The target is a strain normal to the plane of -0.09 % for C (Ia-3), with a tolerance of 0.02 %. We vary the biaxial strain in the (110) plane and compute each setting with r2SCAN in VASP. Runs are possible only at -2.4, -1.2, +1.2 and +2.4 %, and the search therefore stays within this set.

We begin with a run at +2.4 %. It gives -0.16 %. The current value is too low. Since a crystal that is stretched in a plane usually gets thinner across it, the search moves to +1.2 %, which gives -0.09 %. The value falls within the tolerance. We stop the search.